### A search among crystals that contain ruthenium for a prescribed density of states near the Fermi level

The target is a density of states near the Fermi level of 0.377 states/eV per atom, within 0.030 states/eV per atom, among 12 crystals that contain ruthenium. The density of states near the Fermi level is obtained for one candidate at a time from PBEsol calculations in Elk 10.4.9. For all candidates, the mean atomic mass is available beforehand. The values are as follows.

| candidate | mean atomic mass (u) |
|---|---|
| HfRuN2 (P-6m2) | 76.89 |
| LaRu2Si2 (I4/mmm) | 79.44 |
| NiRuSi2 (P4/mmm) | 53.98 |
| ZrPtRuSi2 (I-4m2) | 88.71 |
| NbRu (R-3m) | 96.99 |
| RuMoSi (half-Heusler) | 75.03 |
| ScRu (CsCl type) | 73.01 |
| AlCuIrRu (P4mm) | 95.95 |
| Cu2AgRu (P3m1) | 84.01 |
| IrRu2 (CdI2 type) | 131.45 |
| IrRu3 (R-3m) | 123.86 |
| NbAgRu2 (Heusler) | 100.73 |

Earlier results for crystals that contain ruthenium show that those with a higher mean atomic mass mostly have a higher density of states near the Fermi level. This guides the choice of candidates. Starting with IrRu2, the calculation gives a density of states near the Fermi level of 0.890 states/eV per atom. Since the value is too high, a candidate with a lower mean atomic mass follows, namely NbAgRu2 with 100.73 u. The calculation gives 1.217 states/eV per atom. The value obtained for NbAgRu2 departs from the target rather than approaching it. This shows that the mean atomic mass is not the only relevant factor, and further candidates are considered. Since the value is too high, a candidate with a lower mean atomic mass follows, namely NiRuSi2 with 53.98 u. The calculation gives 0.348 states/eV per atom. This identifies the crystal sought, after three runs.